At which strain along [010] under uniaxial stress does TaW12Mo (P-1) have a volume per atom of 16.887 Å³? Tolerance 0.010 Å³. Runs use GFN1-xTB in tblite. Settings are limited to 0, +1, +2 and +3 %. Other values cannot be run.

First run at 0 %: 16.822 Å³.
Value too low at this point. Stretching a crystal usually gives it more volume, so we try +1 % next. The run gives 16.887 Å³.
Result at +1 % is 16.887 Å³. That meets 16.887 Å³. Stopping here.